**Searching crystals of space group P4/mmm for a chosen longitudinal speed of sound**

The goal is a longitudinal speed of sound of 5.93 km/s, with a tolerance of 0.20 km/s, among 12 crystals of space group P4/mmm. We work through them one by one with PET-OMAD-S calculations in UPET.

The table gives the mean atomic mass for each candidate, which we have already.

```
candidate,mean atomic mass (u)
MgZnSe2,62
Sc2AlBN4,23
LiAs,41
GaPt6Pb,181
SrCuO2,46
YSc2AlN4,33
YScSb2,94
InAg6Si,99
TaAu,189
TiSF2,29
MgZr2IN3,54
Cs2YAgI6,122
```

We can lean on what is known for crystals of space group P4/mmm. There, those with a higher mean atomic mass have mostly shown a lower longitudinal speed of sound, and this guides the choice.

So we try Sc2AlBN4 first, and the longitudinal speed of sound is 9.94 km/s.

We're over the target, so the next candidate should have a higher mean atomic mass. InAg6Si has 99 u, and it comes out at 3.69 km/s.

A linear estimate from the last two results points to a mean atomic mass of roughly 72 u. So we take MgZnSe2, whose mean atomic mass is 62 u, and get 4.79 km/s.

Using a straight line through the two latest results, we'd want a mean atomic mass of about 24 u. Among those left, TiSF2 is nearest at 29 u, and its result is 7.69 km/s.

Fitting a straight line through the last two results gives a mean atomic mass near 49 u. We pick SrCuO2, at 46 u, the nearest one left, and get 5.93 km/s.

Since the result is within the tolerance of the target value, this is the crystal we wanted.